The target is an elastic constant C13 of 26.57 GPa, within 6.00 GPa. The candidates are 14 crystals of three elements. Each is calculated in turn with PET-OMAD-S in UPET. The table gives the volume per atom for each candidate. These values come from earlier calculations.

```
candidate          volume per atom (Å³)
Pt2NCl (P-4m2)                     15.0
Ga5InP6 (P3m1)                     21.0
HfTiC2 (I4_1/amd)                  11.1
MgZn2O3 (P3m1)                     11.8
Na2InCl3 (P-3m1)                   24.7
TaNbIr6 (P-6m2)                    14.6
NbSi4C5 (P3m1)                     11.1
Nb3CN (R3m)                        12.5
CaCrS4 (I4_1/amd)                  23.6
In2Pt8P (P4/mmm)                   15.7
MgZn4Te5 (R3m)                     29.0
ZnGeO3 (R-3)                        9.9
Ga3SbP2 (I-4m2)                    22.6
Ca2PI (R-3m)                       28.5
```

We limit the rule to crystals of three elements. For these, earlier results show that a larger volume per atom mostly means a lower elastic constant C13. The next candidate is chosen accordingly. The search begins with Ga5InP6. It gives 36.30 GPa. The result lies above the target. So we move to a larger volume per atom. Ga3SbP2, with 22.6 Å³, gives 48.77 GPa. Ga3SbP2 did not behave as expected. Its value moved away from the target. The volume per atom alone does not decide the result. We continue. To bring the value down I go to a larger volume per atom: CaCrS4 at 23.6 Å³ gives 22.95 GPa. That is the crystal we wanted. The search took three runs.